Which of 13 crystals that contain phosphorus has a basal-plane phonon-limited hole mobility at 300 K of 336.99 cm²/(V s), within 40.00 cm²/(V s)? Candidates are calculated one after another with r2SCAN in VASP. The mobility also draws on other calculations: HSE06 bands from VASP, and GGA electron–phonon couplings from Quantum ESPRESSO.

Each candidate's band gap, taken from earlier calculations, is shown in the following table.

```json
[
  {"candidate": "Ga3AsP2", "structure": "P3m1", "band gap (eV)": 1.62},
  {"candidate": "Ga3BP2N2", "structure": "P-4m2", "band gap (eV)": 0.53},
  {"candidate": "SrMg2P2", "structure": "P-3m1", "band gap (eV)": 1.80},
  {"candidate": "Al2BAsP2", "structure": "I-4m2", "band gap (eV)": 1.01},
  {"candidate": "AlGeP", "structure": "P3m1", "band gap (eV)": 0.98},
  {"candidate": "AlInP2", "structure": "I-42d", "band gap (eV)": 1.99},
  {"candidate": "SrCa2P2", "structure": "P-3m1", "band gap (eV)": 1.98},
  {"candidate": "InCdPS", "structure": "R3m", "band gap (eV)": 1.15},
  {"candidate": "GaB2SbP2", "structure": "P3m1", "band gap (eV)": 0.43},
  {"candidate": "Al2GaP3", "structure": "P3m1", "band gap (eV)": 1.87},
  {"candidate": "Al2GaAsP2", "structure": "I-4m2", "band gap (eV)": 1.85},
  {"candidate": "AlB2AsP2", "structure": "I-4m2", "band gap (eV)": 0.91},
  {"candidate": "AlGaInP3", "structure": "P3m1", "band gap (eV)": 1.51}
]
```

For crystals that contain phosphorus, earlier results show that the basal-plane phonon-limited hole mobility at 300 K is mostly lower where the band gap is larger. This rule guides which candidate comes next. The search opens with InCdPS, whose basal-plane phonon-limited hole mobility at 300 K comes out as 134.12 cm²/(V s). Since the result falls short of the target, AlB2AsP2 follows, its band gap being smaller at 0.91 eV. The result is 1059.08 cm²/(V s). The last two points, taken on a straight line, suggest a band gap of about 1.10 eV. The best remaining match is Al2BAsP2, with 1.01 eV, and its result is 434.65 cm²/(V s). No match was found. Judging by the results gathered and the rule used to steer the search, the expected band gap lies between 1.01 eV and 1.15 eV, but none of the candidates not yet tried falls within it. Of the crystals computed, Al2BAsP2 came closest, at 434.65 cm²/(V s).